To find the share of As replaced by Sb at which AlInAsP (Pm) had a lattice parameter b of 4.1607 Å, within 0.0080 Å, a series of SevenNet-l3i5 calculations was run in SevenNet. Runs were possible at 0, 25, 50, 75 and 100 % and at no intermediate or further settings.

A first run was made at 100 % and gave 4.2743 Å.
At the outermost setting the value was too high. This left the settings on one side only, and of these 50 % was taken next. It gave 4.2062 Å.
A linear estimate from the last two runs put the target at about 17 %, so the next run was made at the nearest available setting, 25 %. It gave 4.1662 Å.
Since this fell within the tolerance, the search stopped after three runs.